Calculations with LDA, run in VASP, are used to find the share of V replaced by Cr that brings the lattice parameter c of TaVC2 (P-6) to 5.7097 Å, allowing 0.0100 Å either way. The calculations can only be run at a fixed set of settings, however: 0, 33.3, 66.7 and 100 %.

The first run, at 66.7 %, gives 5.6456 Å.
The value falls short of the target. With only one point, the direction is not yet clear, so we try 33.3 % next, which yields 5.7160 Å.
Close enough to the target of 5.7097 Å, that result ends the search.